In this example we ask at which biaxial strain in its plane the mean nearest-neighbour distance of ZrPtSe3S (single layer) reaches 2.505 Å, within 0.001 Å. We answer the question with calculations using PBEsol in GPAW. In the present case, a calculation can be run at -1.5, -0.75, 0, +0.75 and +1.5 % only.

At +1.5 %, the calculated value is 2.510 Å.

Our result is too high, and we use what is known to decide the next step. As stretching a crystal usually moves its atoms apart, the appropriate setting is 0 %. With it we obtain 2.505 Å. With this result the target is met within the tolerance. In total the search required two runs.